## Choice of share of Ag replaced by Cu for a set density of ScAg (CsCl type)

The question is at which share of Ag replaced by Cu the density of ScAg (CsCl type) reaches 6.3 g/cm³, within 0.1 g/cm³. Calculations with PBEsol in VASP 6.6.1 answer it. Only the settings 0, 25, 50, 75 and 100 % are available for runs.

A first calculation at 75 % yields 5.7 g/cm³. The target is higher. With one run only, the way to go is unclear. The next run is at 25 %. It gives 6.3 g/cm³. The tolerance is met. The search is complete after two runs.